The question addressed here is at which biaxial strain in the (10-10) plane the volume per atom of Sc3AlN4 (R-3m) comes to 10.51 Å³ within 0.02 Å³. Calculations with PBEsol in Quantum ESPRESSO 7.5 provide the answer. Runs can be carried out at -0.75, 0, +0.75 and +1.5 %, and at no other setting.

The first run, at 0 %, gives 10.44 Å³.
Physical reasoning fixes the next step. The present value is too low, and stretching a crystal usually gives it more volume, so the search continues with +1.5 %, giving 10.67 Å³.
By a linear estimate through the last two points, the target lies at about +0.46 %. The next run therefore uses +0.75 % and gives 10.55 Å³.
The search ends without a setting that satisfies the tolerance. The results for 0 % and +0.75 %, adjacent among the available settings, bracket the target of 10.51 Å³ without falling within the tolerance of it. The closest result is 10.55 Å³, obtained with +0.75 %. A straight line between the two results meets the target near +0.48 %.